The task is to find which of 13 crystals of space group I-4m2 has a band gap of 1.88 eV, give or take 0.08 eV. Each candidate is calculated in turn with LDA, using CP2K 2026.2.

For each of the candidates, the formation energy is known from previous calculations:

| candidate | formation energy (eV/atom) |
|---|---|
| AlIn6P7 | −0.2716 |
| AlIn2As3 | −0.2946 |
| Al2GaN3 | −1.4436 |
| Bi2AsSeCl | 0.0108 |
| Si5Ge | 0.0071 |
| Si2Ge3Sn | 0.0689 |
| GaIn2AsP2 | −0.2502 |
| Si5Sn | 0.0881 |
| MgAl2Ga | 0.0272 |
| Ga2GeTe2Se2 | −0.1240 |
| GeSb2S4 | −0.2295 |
| Sc2AlN3 | −1.8483 |
| Ti2CO2 | −1.9360 |

The choice of candidates is guided by what earlier results show for crystals of space group I-4m2: a higher formation energy usually comes with a smaller band gap. For GeSb2S4, tried first, the band gap is 0.00 eV. The result is below the target. Turning to a crystal with a lower formation energy, we pick Sc2AlN3 (−1.8483 eV/atom) and get 1.94 eV. This is close enough to the target of 1.88 eV, so this crystal is the one the search was looking for, found after two runs.